Sc3AlN4 (C2/m): share of Sc replaced by Ga required for a target lattice parameter c

Runs with PBE in the unnamed plane-wave code are used to locate the share of Sc replaced by Ga at which the lattice parameter c of Sc3AlN4 (C2/m) equals 5.245 Å, within 0.010 Å. Only the following settings are open for runs: 0, 33.3, 66.7 and 100 %.

At 100 % the first run gives 5.172 Å. The starting setting was the end of the available range, and its value was too low. The search can move in one direction only. Next: 66.7 %, giving 5.244 Å. The target was 5.245 Å, and this result is within tolerance. Done.